### Finding a suitable minimum direct gap among crystals of four elements

Among 16 crystals of four elements, we look for one with a minimum direct gap of 1.686 eV, within 0.080 eV. The minimum direct gap is calculated with PBE using VASP, for one candidate after another. Each candidate's formation energy has been calculated before, and the values are summarised below.

```
candidate	structure	formation energy (eV/atom)
KLiZrN2	P-4m2	-0.88
YSc6GaN8	C2/m	-1.60
Lu2ScInN4	R3m	-1.33
KTi2BiO6	P4/mmm	-2.40
SrZnTeO	Cmcm	-1.50
Rb2Cd2I3Cl3	P-4m2	-1.20
MgHfZn3O6	R3m	-2.17
Ga5SbAs2P2	I-4m2	-0.30
MgCdPb2O6	R3	-1.27
Al3GaIn4N8	Cm	-0.45
GaInCu2S4	I-4	-0.53
LiLaSn2O6	Fm-3m	-1.96
ZrAl2PbO6	P-3m1	-2.52
YIn2BN4	I4/mmm	0.06
Zn3Cd2Te3Se2	R3m	-0.51
CaZn3Cd2O6	P3m1	-1.47
```

Earlier results for crystals of four elements show that those with a higher formation energy mostly have a smaller minimum direct gap, and this guides the choice of candidates.

For the first candidate, Zn3Cd2Te3Se2, the minimum direct gap is 0.190 eV.

Below the target: a lower formation energy is needed, and LiLaSn2O6, at -1.96 eV/atom, gives 1.401 eV.

Joining the last two results with a straight line points to a formation energy near -2.30 eV/atom. The closest remaining candidate is KTi2BiO6, at -2.40 eV/atom, which yields 2.162 eV.

A linear estimate from the two most recent results suggests a formation energy of roughly -2.12 eV/atom. The closest candidate left is MgHfZn3O6, at -2.17 eV/atom, which yields 1.736 eV.

This matches the target within the tolerance, so this crystal is the one we were looking for.